Finding the biaxial strain in the (010) plane that gives Al3In2P4N (Cm) a wanted in-plane stress

At which biaxial strain in the (010) plane does the in-plane stress of Al3In2P4N (Cm) reach −3.7 GPa, within 0.4 GPa? We answer this with PBEsol calculations in VASP. The choice is limited to -2, -1, +1 and +2 %, the only settings at which runs can be made.

The first run, at +1 %, gives 1.8 GPa. So far the result is too high. We know that more stretching needs more tensile stress, so we move to −1 % and get −1.8 GPa.

A straight line through the last two runs reaches the target at about −2.1 %. The nearest available setting is −2 %, which gives −3.7 GPa. The result is within the tolerance, so no more runs are needed. The search took three runs.

The runs described above appear below in the same order as they were made.

```
strain (%)  in-plane stress (GPa)
1                             1.8
−1                           −1.8
−2                           −3.7
```